### Choice of biaxial strain in the (0001) plane to reach a specified volume per atom for Tl2SnAs2S6 (P-3)

For Tl2SnAs2S6 (P-3), the biaxial strain in the (0001) plane is sought at which the volume per atom equals 26.476 Å³ within 0.070 Å³. The search uses PBE as implemented in VASP. Calculations can be run only at the following settings: -2.4, -1.2, 0, +1.2 and +2.4 %.

Starting at 0 % yields 27.024 Å³.

The value so far is too high. Since stretching a crystal usually gives it more volume, the next setting lies on the side this indicates, and −1.2 % gives 26.695 Å³.

Fitting a straight line to the last two results puts the target at roughly −2.0 %. The closest setting that can be used is −2.4 %, and it gives 26.444 Å³.

This is within tolerance of the target, so the search ends here.

The following table sets out all of the runs above, in the order in which they were performed.

```
strain (%)  volume per atom (Å³)
0                         27.024
−1.2                      26.695
−2.4                      26.444
```